I ask at which biaxial strain in the (010) plane the maximum zone-centre phonon frequency without LO shift of ZrHfTi2N4 (Pmmm) reaches 647 cm⁻¹, within 2 cm⁻¹, and answer this with PBEsol calculations in the unnamed plane-wave code. Only the settings -0.8, 0, +0.8 and +1.6 % could be computed, so the answer has to be chosen from among them.

I start at +0.8 % and obtain 603 cm⁻¹. The value so far falls short of the target. To find the right direction, I make a second run at −0.8 % and find 648 cm⁻¹. The result agrees with 647 cm⁻¹ within the tolerance, which concluded the search. In total I made two runs.